Among 9 films that contain nickel, the aim is to find one with an electron affinity of 4.7 eV, within 0.1 eV, calculating one candidate at a time with PBE in the unnamed plane-wave code.

Earlier calculations give the mean nearest-neighbour distance of each candidate, as listed below.

```
candidate         crystal structure                     film  mean nearest-neighbour distance (Å)
HfTiNi2Sn2(110)              Pmn2_1                   11.5 Å                                2.542
Y2Ni2BiSb(11-20)                R3m                    9.1 Å                                2.658
Rb2NiTe2(010)                  Immm                    8.2 Å                                2.909
Ni2O3(0001)                    R-3c                    4.4 Å                                1.834
La2NiSnO6(010)               P2_1/c                   11.6 Å                                2.118
TiNiO3(10-11)                   R-3                    8.4 Å                                1.868
Zn4NiO5(10-10)                    –  14 Å, Ni at the surface                                1.948
Sr2NiMoO6(100)                 I4/m                   11.1 Å                                2.000
Sr2NiWO6(100)                  I4/m                   11.2 Å                                2.004
```

Among films that contain nickel, a larger mean nearest-neighbour distance has mostly gone with a smaller electron affinity in earlier results, and the choice of candidates follows this. Starting with Ni2O3(0001), the calculation gives 5.0 eV. With the value too high, Zn4NiO5(10-10) follows, having a larger mean nearest-neighbour distance of 1.948 Å. It gives 5.4 eV. Contrary to expectation, the value for Zn4NiO5(10-10) moves away from the target. Clearly mean nearest-neighbour distance is not the only factor, and the search continues. Next comes La2NiSnO6(010), chosen for its larger mean nearest-neighbour distance of 2.118 Å because the last result was too high, and it yields 4.0 eV. According to a linear estimate from the last two results, the target lies at a mean nearest-neighbour distance of about 2.033 Å. Among those left, Sr2NiWO6(100) is nearest (2.004 Å) and gives 4.7 eV. Here the tolerance is met, and this crystal is the one that was looked for.